# Determination of the biaxial strain in the (001) plane at which LiV2O4 (spinel) attains a specified strain normal to the plane

For LiV2O4 (spinel), the biaxial strain in the (001) plane is to be found at which the strain normal to the plane equals −0.96 % within 0.10 %. Runs are made with PBEsol in Quantum ESPRESSO. Calculations are available only at the settings -1.5, -0.75, +0.75 and +1.5 %.

Starting at +1.5 %, the calculation yields −1.42 %. Because a crystal that is stretched in a plane usually gets thinner across it, a value that is too low indicates on which side the search should continue. Accordingly, −0.75 % is tried next, and 0.71 % is obtained.

The last two runs, joined by a straight line, put the target at roughly +1.01 %. The run is made at +0.75 %, the nearest available setting, and gives −0.70 %. A setting that meets the tolerance is not found. The target, −0.96 %, is bracketed by the results for the neighbouring settings +0.75 % and +1.5 %. The closer of these is +0.75 %, which gives −0.70 %. An estimate of about +1.02 % for the setting that would reach the target is obtained by linear interpolation.